The aim was to find which of 14 crystals of space group R-3m had an effective electron mass of 0.37 mₑ, within 0.04 mₑ. The effective electron mass was calculated with PBEsol in GPAW 26.7.0 for one candidate at a time. The table below gives the minimum direct gap of every candidate, as known from previous calculations.

```
candidate  minimum direct gap (eV)
HfSnO4                       2.794
K2MgC2O6                     4.066
RbKSn2O3                     0.894
NaCuBr2                      1.236
ZrCdN2                       2.209
BaCdF4                       4.337
BaPbS2                       1.674
ScAgO2                       2.655
BaSrF4                       6.695
RbBiS2                       1.650
RbBiTe2                      1.240
NaCu3O2                      1.280
RbBiSe2                      1.404
CsLaTe2                      1.934
```

The choice of candidates was guided by earlier results for crystals of space group R-3m, in which the effective electron mass was mostly larger where the minimum direct gap was larger.

The first calculation, for K2MgC2O6, yielded 1.09 mₑ.

To lower the result, a candidate with a smaller minimum direct gap was selected, namely HfSnO4 (2.794 eV). It gave 0.35 mₑ.

This result identified the crystal that had been sought, after two runs.